Among 9 films that contain silicon, one with a minimum direct gap of 3.55 eV, within 0.10 eV, is sought. The minimum direct gap is calculated for one candidate at a time at the r2SCAN level with GPAW.

For each candidate, the mean nearest-neighbour distance obtained in earlier calculations is summarised in the table below.

| candidate | crystal structure | film | mean nearest-neighbour distance (Å) |
|---|---|---|---|
| ZnSiAsP(010) | Cc | 3.9 Å | 2.2510 |
| Mg2Si(111) | antifluorite | 14.6 Å | 2.7175 |
| Ba2Si(111) | antifluorite | 9.3 Å | 3.4737 |
| HfSiSe(100) | P4/nmm | 7.2 Å | 2.6049 |
| Si2GeN4(010) | P2_1/m | 5.9 Å | 1.6883 |
| Si2Ge2Br(0001) | – | 13 Å, H-capped, Br at the surface | 2.3527 |
| Rb2SiF6(110) | Fm-3m | 12.2 Å | 1.9734 |
| NaAlSi(100) | P4/nmm | 8.2 Å | 2.6951 |
| TiSiO4(010) | Pmc2_1 | 15.3 Å | 1.6571 |

In previous results for films that contain silicon, the mean nearest-neighbour distance and the minimum direct gap tend to move in opposite directions, so a larger mean nearest-neighbour distance is taken to indicate a smaller minimum direct gap when candidates are selected. HfSiSe(100) is calculated first and gives 0.18 eV. The result lies below the target, and the next candidate is therefore Si2GeN4(010), whose mean nearest-neighbour distance is smaller at 1.6883 Å. A value of 1.98 eV is obtained. A smaller mean nearest-neighbour distance is sought next because the value is too low, and TiSiO4(010), with a mean nearest-neighbour distance of 1.6571 Å, gives 3.59 eV. The target of 3.55 eV is thus met by this crystal, and no further candidates were examined.